At which pressure does the mean nearest-neighbour distance of TiTaAl3Co3 (Pmm2) reach 2.5613 Å, within 0.0020 Å? This is determined by calculations with MACE-MPA-0 in MACE 0.3.16. The available settings are limited to 0, 1.5, 3 and 4.5 GPa.

Run 1, at 3 GPa: 2.5442 Å. The value so far is too low. Since pressure usually brings the atoms closer together, the next setting was taken on the side this indicates: 1.5 GPa, which gave 2.5535 Å. The linear estimate is about 0.2 GPa. Nearest setting: 0 GPa. Result: 2.5623 Å. This falls within the tolerance, so no further settings were tried.